Among 14 crystals that contain zirconium, we seek one with a formation energy of -3.3114 eV/atom to within 0.1000 eV/atom, calculating the formation energy with PBEsol in SIESTA for one candidate at a time. The table below gives the mean nearest-neighbour distance of each candidate, taken from previous calculations.

```
candidate   structure  mean nearest-neighbour distance (Å)
Zr2GeSnO8        P2/m                                 2.01
Zr2Hf2N3          R3m                                 2.25
ZrPdSiGe           Pm                                 2.58
Zr3HfS8         P-43m                                 2.53
ZrGa2            Fddd                                 2.63
ZrTaSi2        Pmc2_1                                 2.53
ZrTiO4           P2/c                                 1.95
ZrGeO4          P-4m2                                 1.97
Zr4GeAs7           Pm                                 2.72
Ba2CaZr3O9       Amm2                                 2.18
ZrRu3N4          Cmmm                                 2.12
ZrHf2SnO8        Pmmm                                 2.08
Zr2CN          P4/mmm                                 2.31
Zr2HfWI12        R-3m                                 2.77
```

The choice of candidates is guided by the observation, from earlier results for crystals that contain zirconium, that a larger mean nearest-neighbour distance tends to coincide with a higher formation energy. The initial calculation, for Zr4GeAs7, returns a formation energy of -0.9073 eV/atom. As this exceeds the target, a crystal with a smaller mean nearest-neighbour distance is chosen next: ZrRu3N4, with 2.12 Å, which gives -0.3160 eV/atom. With ZrRu3N4, the result diverges from the target despite the rule of thumb, suggesting that factors other than the mean nearest-neighbour distance also play a role. The search goes on. Since the result lies above the target, the next candidate should have a smaller mean nearest-neighbour distance. The choice is ZrTiO4 (1.95 Å), giving -3.3512 eV/atom. This crystal thus satisfies the target, and the search ends after three runs in total.